**Searching crystals of space group C2/m for a target refractive index**

Which of these 12 crystals of space group C2/m has a refractive index of 2.055, within 0.040? We calculate the refractive index one candidate at a time with PBEsol in the unnamed code. Earlier calculations already give the band gap of each candidate, listed below.

```
candidate   band gap (eV)
SrC2                2.262
CdSbS2Br            1.554
Ba2Nb2O7            4.348
YGa4N5              1.504
Sc2InCu3O6          1.821
Sc2Al2InN5          1.730
Ba2YTaO6            3.581
TaGaO4              4.188
ZrO2                4.413
Sc2AlIn2N5          1.512
Ba2TaBiO6           2.366
Ba2LaNbO6           3.127
```

We lean on earlier results for crystals of space group C2/m, in which a larger band gap mostly goes together with a lower refractive index.

First up is Ba2YTaO6, with a refractive index of 2.166.

Too high. Going to a larger band gap, we tried TaGaO4 (4.188 eV) and got 2.068.

With that, we have found the crystal we wanted, and no further candidates need checking.